The minimum direct gap of LiTaO3 (R3c) depends on the biaxial strain in the (0001) plane, and the task is to find the setting at which it equals 6.304 eV within 0.007 eV. All calculations use r2SCAN0 in VASP. The crystal structures used here had been relaxed beforehand with PBEsol. The calculations are possible at the settings 0, +0.75, +1.5 and +2.25 % and at no others.

The initial run is made at 0 % and gives 6.388 eV. With the first run at an extreme setting and its value too high, all remaining choices lay on one side. Of these, +1.5 % was taken next. Its result was 6.326 eV. The last two runs define a straight line that crosses the target at about +2.03 %. Of the available settings, +2.25 % is closest, and it yields 6.289 eV. No available setting meets the target. The neighbouring settings +1.5 % and +2.25 % give results on either side of 6.304 eV, but both lie outside the tolerance. Of the two, +2.25 % comes closer, with 6.289 eV, and a linear interpolation between them places the target at about +1.95 %.